### Searching crystals that contain fluorine for a chosen volume per atom

Calculations with rev-vdW-DF2 in Quantum ESPRESSO 7.5 search 10 crystals that contain fluorine for a volume per atom of 13.584 Å³, within 0.200 Å³, one candidate at a time. We already know the mean atomic mass of every candidate and list it below.

| candidate | mean atomic mass (u) |
|---|---|
| AuBiNF (P3m1) | 110 |
| Sn2OF2 (C2/m) | 58 |
| BeGeF4 (Pnma) | 26 |
| SnPbSbF (Amm2) | 117 |
| SrPbF4 (P4/nmm) | 62 |
| HgF (zinc blende) | 110 |
| PbF2 (Pnma) | 82 |
| CdSiF6 (P4/mmm) | 32 |
| Sb2I2F11 (C2) | 47 |
| CuBiNF (P3m1) | 76 |

For crystals that contain fluorine, earlier results link a higher mean atomic mass to a larger volume per atom in most cases, and the search relies on this link.

A calculation for AuBiNF, the first candidate, yields 18.618 Å³. Too high, so we pick a crystal with a lower mean atomic mass. The choice is SrPbF4, at 62 u, which gives 16.460 Å³. That is too high, so the next candidate has a lower mean atomic mass: CdSiF6, at 32 u. It gives 17.597 Å³. The calculation for CdSiF6 departs from the target instead of approaching it. Other factors besides the mean atomic mass clearly play a part, and the search proceeds. Since the value is too high, the search moves to BeGeF4, whose mean atomic mass is lower at 26 u. Its result is 13.512 Å³. This crystal is the one the search looks for, so the search ends.